We wanted to find the strain along [11-20] under uniaxial stress at which CdPbSeS (P3m1) had a volume per atom of 24.586 Å³, give or take 0.008 Å³. For that we ran PBEsol in SIESTA. Only the settings -1, -0.5, 0, +0.5 and +1 % are admissible for the calculations.

We opened with a run at 0 %. It returned 24.540 Å³. At this point the value was too low. We knew that stretching a crystal usually gives it more volume, so we moved to +1 %, which gave 24.619 Å³.

We drew a straight line through the last two points, which hit the target near +0.58 %. We ran at +0.5 %, the closest setting we had, and got 24.581 Å³. So we had hit the target within the tolerance and stopped.